# Searching crystals of space group P6_3/mmc for a target band gap

Which of 9 crystals of space group P6_3/mmc has a band gap of 2.13 eV, within 0.20 eV? The band gap is calculated for one candidate at a time with HSEsol in VASP. A relaxation with r2SCAN preceded these calculations and fixed the structures. The candidates and their known mean atomic masses are as follows.

```json
[
  {"candidate": "GaInSe3", "mean atomic mass (u)": 84.29},
  {"candidate": "ScAl3C3", "mean atomic mass (u)": 23.13},
  {"candidate": "ScSb", "mean atomic mass (u)": 83.36},
  {"candidate": "LiO", "mean atomic mass (u)": 11.47},
  {"candidate": "NaLiTe2", "mean atomic mass (u)": 71.28},
  {"candidate": "Si", "mean atomic mass (u)": 28.09},
  {"candidate": "CsSb", "mean atomic mass (u)": 127.34},
  {"candidate": "NaSb", "mean atomic mass (u)": 72.38},
  {"candidate": "Ga2O3", "mean atomic mass (u)": 37.49}
]
```

Previous work on crystals of space group P6_3/mmc shows that their mean atomic masses and band gaps mostly move in opposite directions, which guides the selection. The first candidate is NaSb, with a band gap of 0.00 eV. This is too low, so a crystal with a lower mean atomic mass is next: ScAl3C3, with 23.13 u. It gives 0.69 eV. To raise the result, we choose LiO, whose mean atomic mass of 11.47 u is lower. The calculation gives 4.25 eV. No crystal meeting the condition was found in three runs. Taken together with the guiding rule, the results narrow the wanted mean atomic mass to the interval between 11.47 u and 23.13 u. The untried candidates all lie outside it, so the search ends. The closest value obtained was 0.69 eV, for ScAl3C3.